Which number of layers brings the band gap of CdCl2 (R-3m) to 3.445 eV, within 0.030 eV? PBEsol+D3 calculations in GPAW are made at several settings to find out. Before these calculations, all structures had been relaxed with PBE+D3(BJ). The available settings are limited to 1, 2, 3 and 5 layers.

The run at 1 layer comes first and gives 3.991 eV. The starting setting lay at the limit of the range, and its value exceeded the target. All remaining candidates lay on one side of it. 2 layers was tried next and gave 3.720 eV. The direction was correct, the step too short. A run at 5 layers gives 3.461 eV. This lies within the tolerance of the target, so the search ends.